Among 11 crystals of space group Imm2, the aim is a minimum direct gap of 2.57 eV (tolerance 0.07 eV). Candidates are calculated one by one using RPBE in VASP. Before the calculations, each crystal structure was relaxed with PBEsol. The following table gives the known mean atomic mass of every candidate.

| candidate | mean atomic mass (u) |
|---|---|
| Sc2GeTe3Se | 89 |
| ScAlGaN3 | 31 |
| SiGeSnPbO8 | 46 |
| HfSiGeSnO8 | 44 |
| Al5As2P3 | 38 |
| Ga2BP3 | 41 |
| ZnSiO3 | 28 |
| SiGe | 50 |
| TiSiGeSnO8 | 33 |
| Zn2HgSe3 | 95 |
| SiGeSnCO8 | 30 |

Prior data on crystals of space group Imm2 link a higher mean atomic mass with a smaller minimum direct gap in most cases. This relation directs the search.

1. We start with HfSiGeSnO8, which gives 2.09 eV.
2. The result falls short of the target. We turn to SiGeSnCO8, whose mean atomic mass is lower at 30 u, and obtain 2.23 eV.
3. The value is too low. Next comes ZnSiO3, with a lower mean atomic mass of 28 u, giving 2.62 eV.

With the target of 2.57 eV met, this crystal is the one sought, found after three runs.